Selection of a crystal by elastic constant C12 from crystals of the CsCl type

Which of 11 crystals of the CsCl type has an elastic constant C12 of 23 GPa, within 5 GPa? The elastic constant C12 is calculated with r2SCAN in GPAW, one candidate at a time. Previous calculations provide the following mean nearest-neighbour distance for the candidates.

```
candidate  mean nearest-neighbour distance (Å)
ZnAu                                    2.7357
GaNi                                    2.4941
ZrRu                                    2.8232
MgRh                                    2.6851
AlPd                                    2.6478
CsBr                                    3.7470
ScCu                                    2.8069
InPd                                    2.8305
LiHg                                    2.8706
NiSn                                    2.7404
YAg                                     3.1401
```

The search is guided by earlier results for crystals of the CsCl type, in which a larger mean nearest-neighbour distance mostly came with a lower elastic constant C12.

For ScCu, the first candidate, the elastic constant C12 is 72 GPa. Too high. A crystal with a larger mean nearest-neighbour distance is chosen, YAg (3.1401 Å), and gives 54 GPa. The last two results define a straight line that reaches the target at a mean nearest-neighbour distance of about 3.7139 Å. The next candidate, CsBr (3.7470 Å), gives 8 GPa. No match was found in this search. Based on the computed values and the rule used to pick candidates, the crystal sought should have its mean nearest-neighbour distance between 3.1401 Å and 3.7470 Å. The untried candidates all lie outside this range. CsBr came closest, with 8 GPa.